**Search over share of S replaced by Se for a chosen mean nearest-neighbour distance of NaYS2 (R-3m)**

This search looks for the share of S replaced by Se at which the mean nearest-neighbour distance of NaYS2 (R-3m) equals 2.7719 Å within 0.0040 Å. Each run is a PBEsol calculation in the unnamed code. In this workflow I am limited to the settings 0, 33.3, 50, 83.3 and 100 %.

I start at 100 %, which gives 2.8843 Å. Because the first run, at the end of the range, gave a value that was too high, I could only move in one direction. I chose 50 % and obtained 2.7921 Å. From the last two runs, a linear estimate gives roughly 39 %. I use 33.3 %, as close as the settings allow, and get 2.7745 Å. That is within the tolerance, so the search stops here.